## Control of the Fermi velocity of ScB2 (P6/mmm) by way of the pressure

The task is to determine the pressure that brings the Fermi velocity of ScB2 (P6/mmm) to 6.160 ×10⁵ m/s ± 0.010 ×10⁵ m/s, by calculations with PBEsol in Quantum ESPRESSO 7.5. Calculations are available only at 0, 3, 6 and 12 GPa.

Starting at 0 GPa, the calculation returns 6.061 ×10⁵ m/s. A value too low at the extreme setting leaves settings on one side only. Of these, 6 GPa comes next. Its result is 6.137 ×10⁵ m/s. The last step went the right way but not far enough. The next run, at 12 GPa, gives 6.203 ×10⁵ m/s. The results for 6 GPa and 12 GPa, two neighbouring settings, enclose the target of 6.160 ×10⁵ m/s, yet neither is within the tolerance. No setting is found. The best available is 6 GPa, with 6.137 ×10⁵ m/s. Linear interpolation between the two suggests about 8.1 GPa.